At which strain along [001] under uniaxial stress does the transverse strain of Zr4CN3 (Cmmm) come to 0.56 %, within 0.05 %? I used PET-OMAD-S calculations in UPET to find out. Only the settings -2, -1, +1 and +2 % are open to calculation here.

My first run was at −1 %, and the result is 0.29 %.

The current value is too low. From physics, a crystal that is stretched in one direction usually shrinks across it. The next setting is therefore −2 %, and there the value is 0.56 %.

I accepted this value, since it lies within the tolerance, and made no further runs.